### Adjusting the strain along [001] under uniaxial stress to set the volume per atom of CaS (rock salt)

For CaS (rock salt), the goal is a volume per atom of 22.50 Å³ within 0.03 Å³, and PBE+D4 calculations in VASP are used to find the strain along [001] under uniaxial stress that achieves it. Because the runs could be performed only at -2, -1, 0, +1 and +2 %, the search for the wanted value is restricted to these settings.

We begin at 0 %, which yields 22.69 Å³.

The value so far was too high. Because stretching a crystal usually gives it more volume, the next run used -1 %, which gave 22.52 Å³.

This lies within the tolerance, so the search ends here.